Out of 8 crystals that contain scandium, the search looks for one with an effective hole mass of 0.640 mₑ ± 0.060 mₑ. Each candidate is calculated in turn with r2SCAN in the unnamed code. All calculations start from structures previously relaxed with PBEsol.

Each candidate's band gap has already been calculated. The values are given in the table below.

```
candidate            band gap (eV)
Sc2Pb3O5F2 (I4/mmm)            2.8
LuScTa2O8 (Cm)                 4.2
Sc3GaN4 (C2/m)                 1.0
LaScAl2O6 (P4/nbm)             3.3
SrSc2HfO6 (R32)                3.5
SrSc2SnO6 (R32)                1.9
Sc2GaIn2N5 (R3m)               1.5
Sc3Al2N5 (C2/m)                1.0
```

The search draws on a tendency seen in earlier results for crystals that contain scandium, where those with a larger band gap mostly also have a larger effective hole mass. The first calculation, for Sc3Al2N5, yields 0.439 mₑ. Too low, so the search moves to a larger band gap. Sc2GaIn2N5, with 1.5 eV, gives 0.471 mₑ. A straight line through the last two results puts the target at a band gap of about 4.1 eV. Of the remaining candidates, LuScTa2O8 comes nearest (4.2 eV) and gives 2.734 mₑ. A linear estimate from the last two results places the target near a band gap of 1.7 eV. The closest remaining candidate is SrSc2SnO6, at 1.9 eV, which yields 1.615 mₑ. The search ended without a match. Taken together, the results so far and the search rule place the wanted crystal at a band gap between 1.5 eV and 1.9 eV, but none of the untried candidates falls in that range. The closest result was that of Sc2GaIn2N5, at 0.471 mₑ.